A crystal with a wanted Grüneisen parameter among crystals of space group Pm-3m that contain sulfur

Among 11 crystals of space group Pm-3m that contain sulfur, we search for one with a Grüneisen parameter of 2.046 within 0.040, calculating each candidate separately with PBEsol in Quantum ESPRESSO 7.5. Here are the candidates together with their shear modulus, taken from earlier calculations.

| candidate | shear modulus (GPa) |
|---|---|
| Sr4Se3S | 30 |
| YPb3S4 | 22 |
| Ca4TeS3 | 36 |
| Y3PbS4 | 43 |
| K8Se3S | 9 |
| Ba4SeS3 | 25 |
| Sc4SN3 | 131 |
| Ba4TeS3 | 24 |
| Sr4TeS3 | 30 |
| K8SeS3 | 10 |
| Ca3MgS4 | 43 |

Among crystals of space group Pm-3m that contain sulfur, earlier results show that the Grüneisen parameter is mostly larger where the shear modulus is higher. This rule guides the search.

A first calculation on Sc4SN3 returns 2.409.

To bring the value down, Ca3MgS4 is calculated (shear modulus 43 GPa, lower): 2.063.

Since this crystal meets the target, the search is complete after two runs.